### Using biaxial strain in the (001) plane to steer CsCl (CsCl type) toward a chosen volume per atom

At which biaxial strain in the (001) plane does the volume per atom of CsCl (CsCl type) reach 33.121 Å³, within 0.080 Å³? We answer this with PBEsol calculations in Quantum ESPRESSO. The settings available for the runs are -1.5, -0.75, 0, +0.75 and +1.5 %, and no others.

The first run, at 0 %, gives 33.529 Å³.

The current value is too high. From physics, stretching a crystal usually gives it more volume. That points us to -0.75 %, and the run gives 33.152 Å³. The value lies within the tolerance of the target, so no further runs are needed.